## How the strain along [001] under uniaxial stress controls the mean nearest-neighbour distance of InNi2Sb (Pmn2_1)

Calculations with LDA in VASP are used to find a strain along [001] under uniaxial stress for InNi2Sb (Pmn2_1). At that setting, the mean nearest-neighbour distance should equal 2.5439 Å within 0.0006 Å. Calculations are available only at the following settings: -4.5, -3, -1.5 and 0 %.

A first calculation at 0 % yields 2.5361 Å. The value from the first run is too low. That run used the outermost setting, so nothing lies further in that direction. We therefore turn to −1.5 %, and obtain 2.5413 Å.

Progress was made, but not enough. Moving further, to −3 %, we obtain 2.5441 Å. The target is reached at −3 %, with 2.5441 Å. In total, three runs were needed. If we interpolate between the runs, exactly 2.5439 Å corresponds to about −2.89 %.